For Pb4TeSeS2 (R3m), the biaxial strain in the (0001) plane was sought at which the density equalled 7.614 g/cm³ to within 0.010 g/cm³. All runs used MACE-MPA-0 in MACE 0.3.16. Runs were restricted to -3, -2, -1 and 0 %.

Run one was done at -2 % and gave 7.763 g/cm³.

The last result was too high. The next setting, 0 %, was chosen on the side indicated by the fact that stretching a crystal usually lowers its density. It gave 7.621 g/cm³. The tolerance was met, and the search ended here.